In this example, the biaxial strain in the (11-20) plane is sought at which the volume per atom of TiCo6Ge6 (P6/mmm) reaches 12.64 Å³, within 0.03 Å³. The question is answered by calculations with PBEsol in VASP. For this question, the settings at which runs can be carried out are -2, -1, 0, +1 and +2 %, and no others.

To begin with, a calculation is made at 0 %. It gives 12.47 Å³. So far the result is too low. It is known that stretching a crystal usually gives it more volume. Accordingly, +2 % is tried next, and 12.81 Å³ is obtained. A straight line through the last two runs reaches the target at about +1.0 %. The nearest setting available is +1 %, where 12.64 Å³ is obtained. This is within the tolerance, so the search is complete.